For Co3PtSi2Ge2 (Pm), the pressure that gives a density of 9.4 g/cm³, within 0.1 g/cm³, is sought with rev-vdW-DF2 calculations in CP2K. The search is limited to runs at 0, 3, 6 and 12 GPa.

At 0 GPa, the result is 8.9 g/cm³. Because pressure raises the density, a value that is too low points to 6 GPa. That setting gives 9.2 g/cm³.

A straight line through the last two runs reaches the target at about 10.0 GPa. The nearest available setting, 12 GPa, gives 9.4 g/cm³. This is within tolerance of the target, 9.4 g/cm³, and the search ends after three runs.